### Finding the biaxial strain in the (0001) plane that gives ZnSnO3 (R-3) a chosen density

The aim is to find the biaxial strain in the (0001) plane that brings the density of ZnSnO3 (R-3) to 6.52 g/cm³, to within 0.01 g/cm³. Each run is a calculation with PBEsol in VASP. Calculations are available only at 0, +1, +2 and +3 %.

The first run, at 0 %, gives 6.73 g/cm³. So far the value is too high. It is known that stretching a crystal usually lowers its density, and this points to +1 % as the next setting. The calculation there gives 6.66 g/cm³. The last two runs, joined by a straight line, point to about +3.0 %. The nearest setting on offer is +3 %. It gives 6.52 g/cm³. Since the value is now within the tolerance, no further runs are needed. The search took three runs in all.